Target volume per atom of CoPd3Te2Se2 (P3m1): search over the biaxial strain in the (0001) plane

The biaxial strain in the (0001) plane is varied until the volume per atom of CoPd3Te2Se2 (P3m1) lies within 0.03 Å³ of 19.61 Å³. The volume per atom is obtained with PBE in VASP. Only the settings -1.2, 0, +1.2 and +2.4 % are available for calculation.

At 0 %, the first run yields 19.40 Å³. The last result was too low. The relevant physical fact is that stretching a crystal usually gives it more volume. Accordingly, +2.4 % was chosen next. This run gave 19.83 Å³. A linear estimate from the last two runs places the target near +1.2 %. The run at +1.2 %, the nearest available setting, gives 19.60 Å³. This is within the tolerance. The search is complete.